# Screening crystals of space group Cm for a target density

Which of 10 crystals of space group Cm has a density of 4.272 g/cm³, within 0.100 g/cm³? The density is calculated for one candidate at a time, with LDA in SIESTA.

For each candidate, the known mean atomic mass is shown in the table.

| candidate | mean atomic mass (u) |
|---|---|
| In3Se2S | 89.08 |
| ScAl2GaN4 | 28.08 |
| HfGeSn2P4 | 76.55 |
| Nb2W2TeSe4S3 | 91.10 |
| Ga3As2N | 62.17 |
| Al3SbAs2 | 58.76 |
| Si3Sn2 | 64.33 |
| Ga3Se2S | 66.53 |
| Al3Se2S | 45.16 |
| In4AsN3 | 72.03 |

Among crystals of space group Cm, a higher mean atomic mass mostly goes with a higher density. This follows from earlier results and guides the search.

The search begins with Nb2W2TeSe4S3. Its density is 7.521 g/cm³.

This is too high, so the next candidate has a lower mean atomic mass: Al3Se2S, with 45.16 u. It gives 3.241 g/cm³.

The last two results, on a straight line, put the target near 56.23 u in mean atomic mass. The nearest remaining candidate, Al3SbAs2 (58.76 u), gives 3.973 g/cm³.

A straight line through the last two points suggests a mean atomic mass of about 64.32 u. The candidate left that comes nearest is Si3Sn2, with 64.33 u. It gives 4.263 g/cm³.

This crystal is the one we looked for. The search ends here.